Calculations with rev-vdW-DF2 in VASP 6.6.1 are used to find the strain along [001] under uniaxial stress at which MgZn2SnO4 (Cm) has a band gap of 0.932 eV, to within 0.008 eV. Calculations are available for 0, +1.5, +3 and +4.5 % only.

At 0 %, the first run yields 0.956 eV. The first run was made at the extreme setting and gave a value that is too high, so only settings on one side remain. The next run, at +3 %, gives 0.886 eV. From the last two runs, a straight line suggests about +1.0 %. The closest setting available is +1.5 %, which yields 0.916 eV. The target of 0.932 eV falls between the results for 0 % and +1.5 %, which are adjacent settings, yet neither result is within the tolerance. +1.5 % comes closest, at 0.916 eV. A straight line between the two results gives about +0.9 %.